The task is to pick, from 16 crystals of space group I4/mmm, a crystal with a Fermi velocity of 7.21 ×10⁵ m/s within 0.30 ×10⁵ m/s. We calculate the Fermi velocity with LDA (VWN) in FLEUR, one candidate at a time. These calculations start from structures previously relaxed with PBEsol.

The candidates and their known mean atomic mass are these:

| candidate | mean atomic mass (u) |
|---|---|
| FeCo2Ni | 58 |
| Ti2Pd | 67 |
| ReGe2 | 110 |
| MgPd3 | 86 |
| NbPd3 | 103 |
| Zr2Ag | 97 |
| Rb | 85 |
| VRh2Sn | 94 |
| YAu2 | 161 |
| W2Mo | 155 |
| CoAg2 | 92 |
| WAs2 | 111 |
| Ni2Cu | 60 |
| Au3Pd | 174 |
| GaHg3 | 168 |
| TiAl3 | 32 |

In earlier results for crystals of space group I4/mmm, the mean atomic mass and the Fermi velocity mostly rise together, those with a higher mean atomic mass having a higher Fermi velocity. We follow this trend in choosing. Starting with TiAl3, we obtain 4.53 ×10⁵ m/s. Since the result is too low, we move to Ti2Pd, whose mean atomic mass of 67 u is higher. Its result is 4.17 ×10⁵ m/s. Against expectation, Ti2Pd moved away from the target, a reminder that the mean atomic mass is only a rough guide. Being below the target, this points to a higher mean atomic mass, so we try WAs2 at 111 u. It yields 5.68 ×10⁵ m/s. A linear estimate from the last two results suggests a mean atomic mass near 156 u. The closest remaining candidate is W2Mo, at 155 u, which yields 7.14 ×10⁵ m/s. This is the crystal that was sought, so the search ends here.